We want a lattice parameter c of 7.130 Å for NaAlSi (P4/nmm), within 0.008 Å. The setting to change is the share of Na replaced by Mg. All runs are LDA calculations in CP2K 2026.2. The available settings are 0, 6.25, 12.5 and 25 %. Runs at any other setting are not possible.

Our first calculation is at 25 %. It yields 6.943 Å.

The first setting lies at the end of the range. Its value is too low. So the search continues on the one side that is left, with 6.25 %. This gives 7.125 Å.

This is close enough to 7.130 Å. The search ends after two runs.